To find the biaxial strain in the (100) plane at which Ga3In5Sb5P3 (Pm) attains a density of 5.226 g/cm³, within 0.010 g/cm³, we performed a series of r2SCAN calculations with VASP. Since runs are possible only at -1.2, 0, +1.2 and +2.4 %, the answer is restricted to these values.

An initial calculation at +2.4 % yields 5.153 g/cm³.

It is known that stretching a crystal usually lowers its density. As the current result was too low, this pointed to +1.2 % as the next setting, and the run there gave 5.223 g/cm³. This value lies within the tolerance, so the search was complete after two runs.